## A screen of crystals that contain tellurium by effective hole mass

The question here is which of 9 crystals that contain tellurium reaches an effective hole mass of 1.93 mₑ, within 0.06 mₑ. Candidates are calculated one after the other with PW91, using GPAW. Structural relaxation was done beforehand with PBEsol, and the values here were calculated on those structures. The table below lists the minimum direct gap of each candidate, taken from earlier calculations.

| candidate | minimum direct gap (eV) |
|---|---|
| MgTeH2O5 (C2/c) | 2.522 |
| Cd3PbTe2Se2 (Cm) | 1.264 |
| LiYTe2 (R-3m) | 2.014 |
| Mg3PbTe2Se2 (Cm) | 2.125 |
| Hg3PbTe2Se2 (Cm) | 0.482 |
| Al2CdTe2Se2 (C2) | 1.602 |
| LiScTe2 (R-3m) | 1.136 |
| Mg4TeS3 (P3m1) | 1.189 |
| SiTe2O6 (P2_1/c) | 3.575 |

Among crystals that contain tellurium, earlier results suggest that a larger minimum direct gap mostly goes with a larger effective hole mass. The search uses this to choose the next candidate.

1. The search begins with Mg3PbTe2Se2, which gives 0.69 mₑ.
2. To bring the result up, the search picks a crystal with a larger minimum direct gap: SiTe2O6 (3.575 eV). It gives 1.89 mₑ.

With this result the search is complete. It took two runs in total.